**Selection among crystals of space group C2/m of a crystal with a prescribed minimum direct gap**

One of 9 crystals of space group C2/m with a minimum direct gap of 1.31 eV, within a tolerance of 0.08 eV, is sought. The candidates are calculated in turn with r2SCAN, using VASP. All calculations were performed on structures that had been relaxed with PBE beforehand.

The following table gives the mean atomic mass of the candidates, which is available before any calculation is made.

\begin{tabular}{lr}
\hline
candidate & mean atomic mass (u) \\
\hline
AlGaO3 & 29 \\
NaBiO2 & 66 \\
Mg6ZnCdO8 & 28 \\
Sc4InN5 & 36 \\
Bi4TeSeO4 & 111 \\
CaV2O6 & 26 \\
In2Si2O7 & 36 \\
Li2Al3AgO6 & 25 \\
LuAlSe3 & 88 \\
\hline
\end{tabular}

In earlier results for crystals of space group C2/m, the minimum direct gap mostly falls as the mean atomic mass rises, a higher mean atomic mass going with a smaller minimum direct gap. This trend guides the selection. As the first candidate, Mg6ZnCdO8 is taken. Its minimum direct gap comes out as 3.25 eV. A crystal with a higher mean atomic mass is needed because the last value is too high. The choice falls on LuAlSe3 (mean atomic mass 88 u), which gives 1.77 eV. A linear estimate from the last two results puts the target at a mean atomic mass of about 107 u. The closest remaining candidate is Bi4TeSeO4 (111 u), for which 0.38 eV is obtained. It is expected, on the evidence of the completed runs and of the search rule, that the wanted crystal has a mean atomic mass between 88 u and 111 u. No untried candidate is found in this interval, so the search ends here. Of the crystals computed, LuAlSe3 came closest, with 1.77 eV.